**A search among crystals that contain sulfur for a chosen maximum zone-centre phonon frequency without LO shift**

Among 11 crystals that contain sulfur, I wanted to find one with a maximum zone-centre phonon frequency without LO shift of 356.01 cm⁻¹, allowing 7.00 cm⁻¹. Rather than calculating all of them, I computed the maximum zone-centre phonon frequency without LO shift with PBEsol in the unnamed plane-wave code for one candidate after another.

The candidates and their known mean atomic masses are as follows.

```
candidate          mean atomic mass (u)
Li2GaInS4 (I-4)                    40.8
SrLa3As3S (P-6m2)                  95.1
Be4SeS3 (P-43m)                    26.4
Cd4TeSe2S (Pm)                     95.9
ZnPbSeS (R3m)                      95.9
Hg4SeS3 (Pmm2)                    122.2
ZrHfS4 (P2_1/m)                    66.3
MgZnS2 (Pmc2_1)                    38.5
AgGaS2 (P3m1)                      60.4
GaCuS2 (R-3m)                      49.3
Cd6SeS5 (P3m1)                     76.1
```

Among crystals that contain sulfur, a higher mean atomic mass has mostly gone together with a lower maximum zone-centre phonon frequency without LO shift in earlier results, and I let this guide my choice. I began with SrLa3As3S, for which the maximum zone-centre phonon frequency without LO shift comes out as 261.33 cm⁻¹. Too low. The next choice is therefore ZrHfS4, with a lower mean atomic mass of 66.3 u. Its result is 350.02 cm⁻¹. With this, I have found the crystal sought. The search took two runs.